The biaxial strain in the (10-10) plane that gives WN (wurtzite) a chosen mean nearest-neighbour distance

At which biaxial strain in the (10-10) plane does the mean nearest-neighbour distance of WN (wurtzite) reach 2.011 Å? A deviation of 0.004 Å is allowed. The runs use PBEsol in VASP. The settings at which a calculation may be performed are restricted to -2.4, -1.2, 0, +1.2 and +2.4 %.

The search begins at 0 %. There the value is 1.991 Å. So far the result was too low. It is known that stretching a crystal usually moves its atoms apart. That pointed to +2.4 % as the next setting. The run gave 2.035 Å.

Draw a straight line through the last two results. It meets the target near +1.1 %. The closest setting is +1.2 %, which gives 2.012 Å. The value is close enough to the target. No further runs are needed.